At which strain along [0001] under uniaxial stress does NiPtO4 (P-3m1) attain an effective hole mass of 2.47 mₑ, to within 0.01 mₑ? This was determined from r2SCAN+rVV10 calculations performed with the unnamed plane-wave code. Calculations are available only at the following settings: -3, -2, -1 and 0 %.

The search started at 0 % with a result of 2.55 mₑ. A value above the target at the limiting setting restricted the search to the settings on the opposite side. Accordingly, -1 % was chosen for the second run, and it gave 2.47 mₑ. With the target of 2.47 mₑ reproduced within the tolerance, the search is complete.